Using GFN1-xTB in tblite, we searched for the shear strain between [110] and [001] giving a mean nearest-neighbour distance of 2.66 Å for Rh (fcc), to within 0.01 Å. The available runs covered 0, +2.25, +4.5 and +6.75 % and no other settings.

We started at 0 %, which gave 2.72 Å. With the first run at one end of the range and its value too high, the remaining settings all lay on one side. We ran +4.5 % next and obtained 2.68 Å. From a straight line through the last two points, the target lay at about +6.8 %. The run at +6.75 %, the nearest setting, gave 2.66 Å. It was within the tolerance, so the search stopped there.